Tuning the in-plane stress of YScGa4N6 (Cm) by biaxial strain in the (100) plane

We search for the biaxial strain in the (100) plane that brings the in-plane stress of YScGa4N6 (Cm) to -2.1 GPa ± 0.4 GPa, using r2SCAN in VASP 6.6.1. The accessible settings are limited to -1.6, -0.8, +0.8 and +1.6 %.

The first run, at +0.8 %, gives 1.9 GPa. The search moves to -0.8 %, because the value is too high and more stretching needs more tensile stress. The result there is -1.9 GPa. That matches the target of -2.1 GPa within the tolerance, and the search stops here.